The aim is to find the pressure that brings the lattice parameter a of In2NiCu2Ag (P-6m2) to 4.511 Å, to within 0.003 Å. Calculations use PBE in Quantum ESPRESSO 7.5. Runs can only be done at 0, 1.5, 3 and 4.5 GPa.

Starting at 0 GPa, the calculation yields 4.532 Å. Next comes 1.5 GPa, chosen because pressure usually shortens the lattice parameters and the value so far is too high. This run gives 4.512 Å. Since this falls within the tolerance, no further run is needed.